At what biaxial strain in the (100) plane does the band gap of In2AsP (Pm) come to 0.52 eV, give or take 0.01 eV? This search answers the question with r2SCAN calculations run in VASP. Runs are available at 0, +0.5, +1 and +1.5 % and at no other settings.

At +1.5 %, the starting point, the calculation yields 0.35 eV. With the starting setting at the edge of what is available and its result below the target, the search can only proceed in one direction. It moves to +0.5 %, where the calculation returns 0.49 eV.

The last step went the right way but not far enough, so the next run is at 0 %, further on. It gives 0.52 eV. With this result inside the tolerance, we stop after three runs.